### Biaxial strain in the (010) plane and the mean nearest-neighbour distance of CdHgTeSe (Pmm2)

Calculations with Stillinger-Weber in LAMMPS are used to identify the biaxial strain in the (010) plane that brings the mean nearest-neighbour distance of CdHgTeSe (Pmm2) to 2.6684 Å, within 0.0020 Å. For this purpose, computations are limited to the values -4.5, -3, -1.5 and 0 %.

An initial calculation at 0 % yields 2.6805 Å.

The result so far is too high. The relation that stretching a crystal usually moves its atoms apart determines the side on which the search continues, and the calculation at −1.5 % yields 2.6681 Å.

This value lies within the tolerance, and the search concludes.